Among 10 crystals of three elements, one with an effective electron mass of 0.162 mₑ, within 0.020 mₑ, was sought. Candidates were calculated one after another with PBE+D3(BJ) in CP2K 2026.2.

Earlier calculations had already given the band gap for every candidate. These values are shown in the table.

| candidate | structure | band gap (eV) |
|---|---|---|
| SnTeO4 | Cmmm | 0.5 |
| BiSBr | Pnma | 1.8 |
| GaInSe2 | R3m | 0.3 |
| ZnSn7O8 | Cm | 0.7 |
| CsSrCl3 | Cmcm | 5.3 |
| AlPO4 | P3_221 | 5.8 |
| Zn4TeS3 | Cm | 0.8 |
| Zn2Sn3O8 | C2/m | 1.2 |
| Ga2AsP | Cm | 1.0 |
| Mg2CdCl6 | C2/m | 4.2 |

For crystals of three elements, earlier results indicated that the effective electron mass was mostly larger when the band gap was larger. Candidates were picked on that basis.

First, Zn2Sn3O8 was calculated. Its effective electron mass came out as 0.204 mₑ. Since the value exceeded the target, Zn4TeS3 was chosen for its smaller band gap of 0.8 eV. Its result was 0.154 mₑ. This crystal met the target, so the search stopped here.